### Selection of a crystal from crystals of space group Pmm2 by its mean nearest-neighbour distance

We search among 13 crystals of space group Pmm2 for a crystal with a mean nearest-neighbour distance of 2.06 Å, within 0.02 Å. We calculate the mean nearest-neighbour distance for one candidate at a time with PBE in Quantum ESPRESSO 7.5.

All candidates come with a known mean atomic mass, given in the following table.

| candidate | mean atomic mass (u) |
|---|---|
| Ta5NbPtIr | 173 |
| Ni6Si5Ge | 47 |
| Fe3CoNi5Pd3 | 70 |
| Nb2CN | 53 |
| GeSn2C | 81 |
| GaIn7As4P4 | 81 |
| Na2TaNbO6 | 42 |
| Sr2HfPbO6 | 66 |
| LaNbPb2O6 | 74 |
| Ta2NbAlCN3 | 67 |
| KScZr2O6 | 36 |
| RuPC | 48 |
| Zn4PTe2Br | 78 |

For crystals of space group Pmm2, a higher mean atomic mass mostly goes with a larger mean nearest-neighbour distance in earlier results. We use this trend to choose the next candidate.

Ta2NbAlCN3 comes first, with a calculated mean nearest-neighbour distance of 2.13 Å.

This is too high, so we turn to a crystal with a lower mean atomic mass: Nb2CN, with a mean atomic mass of 53 u, gives 2.24 Å.

Against expectation, the result for Nb2CN is further from the target, so the mean atomic mass gives only partial guidance. We keep searching. Since the result is too high, the next candidate has a lower mean atomic mass. Na2TaNbO6 (42 u) gives 2.07 Å.

This makes it the crystal sought, and the search stops here.